For NaRhO2 (R-3m), the aim is a volume per atom of 9.649 Å³, within 0.070 Å³. The question is what share of Na replaced by Li gets there, and PBE calculations in VASP 6.6.1 answer it. Not every setting is open to calculation. Runs can be carried out at 0, 33.3, 66.7 and 100 % only.

Starting at 33.3 %, the calculation gives 10.729 Å³.

The value is above the target. With a single point the direction is unclear, so the next run is at 100 %, giving 9.683 Å³. That meets the target within the tolerance, so no further runs are needed.